### The ionisation energy of single layers that contain sulfur: a targeted search

The target is an ionisation energy of 6.658 eV, within 0.020 eV, among 12 single layers that contain sulfur. The ionisation energy is obtained for one candidate at a time from PBE0@PBE calculations in GPAW. The calculations were performed on structures relaxed beforehand with PBE. The band gap of each candidate is known from earlier calculations and is listed below.

| candidate | band gap (eV) |
|---|---|
| Hf3TeSeS4 | 2.284 |
| Sb4SeS5 | 1.726 |
| Al2GaSe2S | 3.523 |
| Sb2SeS2 | 1.807 |
| Hf2Se3S | 2.120 |
| Zr2PtSe3S3 | 2.221 |
| Hf3TeSe2S3 | 2.211 |
| Hf3TeS5 | 2.416 |
| BiSb5S9 | 1.749 |
| Bi4Te3S3 | 1.546 |
| Al3Se2S | 3.430 |
| Bi2S3 | 2.309 |

In earlier results for single layers that contain sulfur, the band gap and the ionisation energy mostly rise together: a larger band gap goes with a higher ionisation energy. This is used to select candidates.

The first crystal calculated is Zr2PtSe3S3, with the result 6.435 eV. Since the value is too low, a candidate with a larger band gap follows, namely Hf3TeS5 with 2.416 eV. The calculation gives 6.645 eV. Having reached the target after two runs, the search ends with this crystal.